Adjusting the pressure to reach a target volume per atom in Tl3AsSe3 (R3m)

For Tl3AsSe3 (R3m), we want to find the pressure at which the volume per atom comes to 28.9 Å³, within 0.2 Å³. We answer this with calculations using PET-MAD-S 1.6 in UPET. Only the following settings are open to us for calculations: 0, 1, 2 and 3 GPa. Any answer must come from one of these.

We begin at 2 GPa. This first run gives 27.8 Å³.

Let us use what we know from physics. The current value is too low, and pressure lowers the volume per atom. That points us toward 0 GPa, and the calculation gives 30.5 Å³.

If we draw a straight line through the last two results, it meets the target at roughly 1.2 GPa. We take the closest available setting, 1 GPa, and get 28.9 Å³.

Because this is within the tolerance, the search is finished after three runs.